This search looked for a crystal among 13 crystals of space group Amm2 whose volume per atom was 16.12 Å³ to within 0.20 Å³. Each candidate was calculated separately with LDA in VASP.

The candidates and their known mean atomic mass were as follows.

```
candidate,mean atomic mass (u)
Sr2HfTiO6,50
YAgS2O8,32
BaSrZn2S2O2,56
ZrTiGe2,71
ZrHfCo4Si3Ge,66
YAuS2O8,40
Ni2BC,35
ZrWSi2Ge2,79
NbInPb2O6,72
TaWMoAs3,114
YCuS2O8,29
KScSn2O6,42
Mg3Sc3Tl2,77
```

Candidates were picked using a trend seen in earlier results for crystals of space group Amm2, where those with a higher mean atomic mass mostly showed a larger volume per atom.

The search began with YAgS2O8, whose volume per atom came out as 11.98 Å³. Being too low, the value called for a crystal with a higher mean atomic mass. ZrHfCo4Si3Ge, at 66 u, was chosen and gave 13.07 Å³. To bring the value up toward the target, ZrWSi2Ge2 was taken next for its higher mean atomic mass of 79 u. The result was 15.24 Å³. The result was below the target, so the next candidate had a higher mean atomic mass. This was TaWMoAs3 (114 u), which gave 16.08 Å³. Its result lay close enough to the target of 16.12 Å³, so this was the crystal that was looked for.